### Selection of a crystal from crystals of space group Cm that contain arsenic for a set band gap

Among 9 crystals of space group Cm that contain arsenic, a crystal with a band gap of 1.2 eV, to within 0.1 eV, was sought. Candidates were calculated one after another with WC, using GPAW 26.7.0. Structural relaxation had been carried out separately, with PBEsol, prior to these calculations.

The mean atomic mass of each candidate was already known and is listed in the following table.

```
candidate   mean atomic mass (u)
Al3InAs3N                     54
Al3SbAsP                      51
AlIn4As5                      86
Al2BSb2As                     64
Al3InSbAs3                    68
Al2GaSb2As                    74
BaNi2GeAs                     80
GaAlAs2                       62
AlGaSbAs                      73
```

In earlier results for crystals of space group Cm that contain arsenic, crystals whose mean atomic mass was higher mostly had a smaller band gap. Candidates were chosen with this in mind.

Al2GaSb2As was calculated first, and its band gap was found to be 0.8 eV.

Being too low, the result led to the choice of GaAlAs2, a crystal with a lower mean atomic mass of 62 u, which yielded 1.1 eV.

The value agreed with the target of 1.2 eV, so this crystal was taken as the one sought.